The question was at which biaxial strain in the (001) plane the maximum zone-centre phonon frequency without LO shift of Ni3Si (Cu3Au type) reaches 327.3 cm⁻¹, to within 0.7 cm⁻¹. I've tried to answer it with PET-OMat-S calculations in UPET. The set-up only allows runs at -1, 0, +1 and +2 %, so I can't check any intermediate values.

At 0 %, the starting point, the result was 319.2 cm⁻¹. That is below the target. To see which way the value moves, a second run was needed, and at +1 % it gave 317.2 cm⁻¹. The result got worse rather than better, so I tried the opposite direction with a run at -1 %, which gave 327.3 cm⁻¹. That falls within the tolerance, so no further runs were needed.

Below is a summary of each run mentioned above, kept in the order I ran them.

```
strain (%)	max. phonon at Γ, no LO shift (cm⁻¹)
0	319.2
1	317.2
-1	327.3
```